For Zn2CdS3 (I-4m2), which biaxial strain in the (001) plane gives a volume per atom of 21.64 Å³? A result within 0.03 Å³ counts. We find out with PBE in VASP. The calculations can be done at -2, -1, 0, +1 and +2 %. No other settings are available.

At 0 %, the first run gives 22.02 Å³. With the value too high, we look to what we know: stretching a crystal usually gives it more volume. This points to -1 %, which gives 21.84 Å³. Using a straight line through the last two runs, we expect the target near -2.1 %. The closest setting is -2 %, and it gives 21.65 Å³. That falls within the tolerance. We are done after three runs.